Runs at different values of the pressure were performed with PET-MAD-S 1.6 in UPET 0.3.1 in order to bring the lattice parameter c of Co3NiSi8 (Cmmm) to 3.73 Å, within 0.01 Å. The settings accessible to the calculations are restricted to 0, 4, 8 and 16 GPa.

At 0 GPa, a value of 3.76 Å is obtained.

Because pressure usually shortens the lattice parameters, and the current value is too high, the search was moved to 4 GPa. There, 3.73 Å was obtained.

The target value, 3.73 Å, is thus reached within the tolerance, and the search was stopped.